# Looking through crystals of space group I-4m2 for the right density

We have 13 crystals of space group I-4m2 and want one whose density is 12.79 g/cm³, give or take 0.20 g/cm³. The density is calculated with VASP 6.6.1 at the PBE level, one crystal at a time.

We can make use of the mean atomic mass, which is known for every candidate and given in this table.

| candidate | mean atomic mass (u) |
|---|---|
| Ti4AsC | 46.4 |
| Ti4CN | 36.2 |
| Si9C | 26.5 |
| K2INO8 | 28.9 |
| VWMo2Si8 | 54.3 |
| CdNi4HgO8 | 48.3 |
| Y2ScInN4 | 49.2 |
| ErNbO4 | 54.0 |
| HfSi2GeO8 | 36.3 |
| CsRbSnBr4Cl2 | 80.8 |
| Hf4C2N | 107.4 |
| ScAl2Ga4AsN8 | 35.3 |
| MnTe | 91.3 |

Among crystals of space group I-4m2, a higher mean atomic mass has mostly gone with a higher density in earlier results, and this helps us decide what to try next.

We start with Ti4CN, whose density comes out as 4.60 g/cm³. Since the value is too low, we look for a higher mean atomic mass. Hf4C2N has 107.4 u, and its result is 12.79 g/cm³. This lies within the tolerance, so we have found our crystal after two runs.